## Matching a specified minimum direct gap among crystals that contain aluminium

The question is which of 15 crystals that contain aluminium has a minimum direct gap equal to 1.12 eV to within 0.10 eV. Candidates are calculated one after another with PBEsol, using GPAW. Atomic positions and cell parameters were taken from a preceding r2SCAN relaxation.

The following table gives the mean atomic mass of every candidate, which is available in advance.

| candidate | structure | mean atomic mass (u) |
|---|---|---|
| BaLaTiAlO6 | F-43m | 44.71 |
| Zn2Al3GaO8 | Cm | 29.24 |
| AlGa2As2P | P3m1 | 57.87 |
| NbAlPb2O6 | Amm2 | 63.03 |
| CaZrAl2O6 | R32 | 28.13 |
| LiTi2AlO6 | Pmm2 | 22.57 |
| Al3Ga2P5 | Cm | 37.53 |
| AlP | zinc blende | 28.98 |
| CaHfAl2O6 | R32 | 36.85 |
| Al3SbAsP | P3m1 | 51.43 |
| ScAlBi2O6 | P4/mmm | 58.59 |
| CaTiAl2O6 | R32 | 23.79 |
| AlGaIn2As4 | Cm | 78.25 |
| AlCuSeS | P-4 | 50.39 |
| Al3Ga5C6 | Pm | 35.83 |

The choice is guided by earlier results for crystals that contain aluminium: in these, the minimum direct gap is mostly smaller where the mean atomic mass is higher.

1. Starting with ScAlBi2O6, the calculation yields a minimum direct gap of 0.98 eV.
2. The value is too low. AlGa2As2P, with its lower mean atomic mass of 57.87 u, is calculated next and yields 1.06 eV.

The value lies within the tolerance around the target of 1.12 eV, so this crystal is the one sought.